Our goal is to find, among 12 sheets that contain bismuth, a crystal with an electron affinity of 5.0 eV, to within 0.1 eV. The electron affinity is calculated with LDA in CP2K 2026.2, one candidate at a time.

Here is the mean nearest-neighbour distance for each candidate, known from earlier calculations:

| candidate | form | mean nearest-neighbour distance (Å) |
|---|---|---|
| BiSbBr6 | single layer | 2.81 |
| Bi2Sb2Se3S3 | single layer | 2.75 |
| YBiI6 | single layer | 2.99 |
| GeBi2Te4 | 2 layers | 3.00 |
| BiSbN2F2 | 2 layers | 2.09 |
| InBiTe2Se | single layer | 2.87 |
| Bi2Te2Se | single layer | 3.02 |
| BiSbTe2Se | single layer | 2.95 |
| BiClO | 2 layers | 2.55 |
| BiBrO | single layer | 2.60 |
| PbBi2Te4 | 2 layers | 3.09 |
| Bi2Sb2Te5S | 2 layers | 2.97 |

For sheets that contain bismuth, earlier results suggest that a larger mean nearest-neighbour distance mostly goes with a smaller electron affinity. That tells us which candidate to try.

The first candidate is GeBi2Te4, which gives 4.4 eV.

With the value below the target, Bi2Sb2Se3S3 is tried next for its smaller mean nearest-neighbour distance of 2.75 Å. The result is 5.2 eV.

The linear estimate from the last two results is a mean nearest-neighbour distance of about 2.81 Å. We take BiSbBr6 (2.81 Å), the closest one left, and get 4.5 eV.

One thing to write down before we move on: this search finished without a hit. The rule we searched by and the numbers so far both point to a mean nearest-neighbour distance between 2.75 Å and 2.81 Å, yet none of the candidates left untried has one in that range. Of everything we ran, Bi2Sb2Se3S3 came closest, at 5.2 eV.